# Which of the point defects in crystals that contain gallium has the wanted change in volume per atom

I looked for a change in volume per atom of −3.832 %, within 0.100 %, among 10 point defects in crystals that contain gallium. Each candidate was calculated in turn, using PBE in GPAW.

Here is the distance to the site's neighbours of each candidate from earlier calculations.

```
candidate,crystal structure,defect,mean distance to neighbours (Å)
SrGa2H2,P-3m1,"Zr-doped, cell of 40 atoms",2.2018
LiSc2Ga2,P4/mbm,"Y-doped, cell of 30 atoms",3.2772
GaInS3,R32,"Zn-doped, cell of 30 atoms",2.5734
Al2Ga3In3As8,P3m1,"Si-doped, cell of 48 atoms",2.4746
AlGaIn2Sb4,P3m1,"Pb-doped, cell of 32 atoms",2.9499
GaIn2SbAs2,P3m1,"Al-doped, cell of 24 atoms",2.6348
Ga3In3SbAs5,Cm,"Si-doped, cell of 36 atoms",2.5024
LiGaAsI,R3m,14.3% Cd,2.8316
AlGa2As3,Imm2,"Zn-doped, cell of 30 atoms",2.4688
Ga2In2SeS3,Pm,"Cd-doped, cell of 32 atoms",2.6135
```

For point defects in crystals that contain gallium, earlier results show a clear trend. A larger distance to the site's neighbours usually means a larger change in volume per atom. So I picked candidates with that in mind.

First up was Zn-doped GaInS3. The result was 0.219 %.

Too high. Next was Zn-doped AlGa2As3, with a smaller distance to the site's neighbours of 2.4688 Å. The result was −0.283 %.

The result was above the target. So I went to a smaller distance to the site's neighbours and chose Zr-doped SrGa2H2 (2.2018 Å). That gave −3.831 %.

This one fits, so I stopped here.